### Finding the biaxial strain in the (0001) plane that gives MgAl2SiO6 (P-3m1) a set density

Task: find the biaxial strain in the (0001) plane at which the density of MgAl2SiO6 (P-3m1) reaches 3.46 g/cm³ within 0.01 g/cm³, using PBEsol+D3(BJ) calculations in SIESTA. Only the settings -3, -1.5, 0, +1.5 and +3 % are available for runs.

Start at −3 %, which gives 3.59 g/cm³. So far the value is too high, and stretching a crystal usually lowers its density. This points to −1.5 %, giving 3.52 g/cm³. A straight line through the last two runs reaches the target near −0.2 %. The nearest available setting, 0 %, gives 3.46 g/cm³. The result is close enough to 3.46 g/cm³, so the search is complete after three runs.